The maximum zone-centre phonon frequency without LO shift of VZn2Al (P4/mmm) should come to 354.23 cm⁻¹, within 1.00 cm⁻¹. The biaxial strain in the (100) plane that achieves this is sought with PET-MAD-S 1.6 in UPET 0.3.1. At -3, -2, -1 and 0 % a run is possible, and at no other setting.

A first calculation at 0 % returns 349.63 cm⁻¹. Already at an end of the range, the first run gave a value that is too low. That leaves settings on one side only. Next is -1 %, which gives 353.69 cm⁻¹. That is within the tolerance of the target, so the search ends.